# ZnCd2Se2S (Cm): strain normal to the plane as a function of biaxial strain in the (100) plane

For ZnCd2Se2S (Cm), the biaxial strain in the (100) plane was sought at which the strain normal to the plane equalled -1.1 % to within 0.2 %. The strain normal to the plane was calculated with PBEsol using Quantum ESPRESSO. The calculations were restricted to -2, -1, +1 and +2 %, and no other settings were available.

The first run, at -1 %, gave 1.2 %. The current value was too high, and because a crystal that is stretched in a plane usually gets thinner across it, the search turned to the side this implied. At +2 % the result was -2.4 %. From a linear estimate based on the last two runs, the target was expected at about +0.9 %. The next run, at +1 %, gave -1.2 %. This value satisfied the tolerance set for the target, and the search finished after three runs in total.